Using rVV10 in Quantum ESPRESSO, we calculate the maximum zone-centre phonon frequency without LO shift of 9 crystals that contain germanium one at a time until one reaches 238 cm⁻¹, within 6 cm⁻¹. Earlier calculations give the volume per atom of each candidate, as listed in the following table.

| candidate | structure | volume per atom (Å³) |
|---|---|---|
| Y2Ge2Te5 | P-3m1 | 32.20 |
| Ge2SeS | Pmn2_1 | 23.56 |
| Au2Ge2Te5 | P-3m1 | 27.25 |
| GeSb2S4 | R3m | 24.25 |
| Ge2Sb2Te5 | P-3m1 | 31.50 |
| SiGe | zinc blende | 22.06 |
| Sc2Ge2Te5 | P-3m1 | 29.78 |
| GeBi2Te4 | R-3m | 33.83 |
| GeBi4Te7 | P-3m1 | 34.64 |

For crystals that contain germanium, earlier results indicate that the maximum zone-centre phonon frequency without LO shift is mostly lower where the volume per atom is larger. This relation helps in choosing which candidate to try.

1. We begin with Ge2SeS, for which the calculation gives 287 cm⁻¹.
2. Being above the target, this result leads us to Au2Ge2Te5, which has a larger volume per atom of 27.25 Å³. The calculation returns 145 cm⁻¹.
3. From a linear estimate based on the last two results, the target should lie at a volume per atom near 24.83 Å³. The nearest remaining candidate, GeSb2S4 at 24.25 Å³, gives 278 cm⁻¹.

The search can be summarised briefly. Its guiding rule and the values found so far indicate a volume per atom between 24.25 Å³ and 27.25 Å³ for the wanted crystal. No candidate left to try has a value in that window, and so the search concludes without a result. Across the three runs, the value nearest the mark was 278 cm⁻¹, obtained for GeSb2S4.